The task is to find the biaxial strain in the (001) plane at which the mean nearest-neighbour distance of Al5InP6 (C222) reaches 2.411 Å, to within 0.001 Å. Calculations with GFN1-xTB in tblite are used to answer it. For this study, calculations are possible at -2.25, -1.5, -0.75 and 0 % and at no other setting.

Starting at -0.75 %, the value obtained is 2.409 Å. The value so far is too low. Since stretching a crystal usually moves its atoms apart, the next setting is 0 %, on the side this indicates. It gives 2.415 Å. No available setting is acceptable. The results for -0.75 % and 0 %, adjacent in the range, lie either side of the target of 2.411 Å but both outside tolerance. -0.75 % gives the nearer value, 2.409 Å, and linear interpolation suggests about -0.50 %.